Finding the share of V replaced by Cr at which V3Si (Pm-3n) reaches a target formation energy

At what share of V replaced by Cr is the formation energy of V3Si (Pm-3n) -0.3580 eV/atom, to within 0.0070 eV/atom? We find out with PBEsol calculations in CP2K. Runs are possible only at 0, 16.7, 50, 83.3 and 100 %.

We start at 0 % and get -0.5017 eV/atom. The opening run takes an extreme setting. Its value comes out too low, so only the settings on one side stay in play. Next is 16.7 %, which gives -0.5012 eV/atom. The change points the right way but falls short. We continue to 83.3 % and get -0.4116 eV/atom. The last step went the right way but not far enough, so the next run goes on to 100 %. It gives -0.3589 eV/atom. This meets the target of -0.3580 eV/atom within the tolerance, and the search stops.